**InAs (wurtzite): finding the strain along [0001] under uniaxial stress that gives the wanted band gap**

We want the strain along [0001] under uniaxial stress that brings the band gap of InAs (wurtzite) to 0.40 eV, give or take 0.01 eV. Calculations with HSE06, run in VASP, are used to find it. Worth bearing in mind that runs are limited to 0, +1, +2 and +3 %.

First run at 0 %: 0.47 eV. Value too high on the first run, at the limit of the range. With only one side left to try, +1 % is the obvious next step. It returns 0.40 eV. Inside the tolerance, so no further runs are needed. Two runs in all.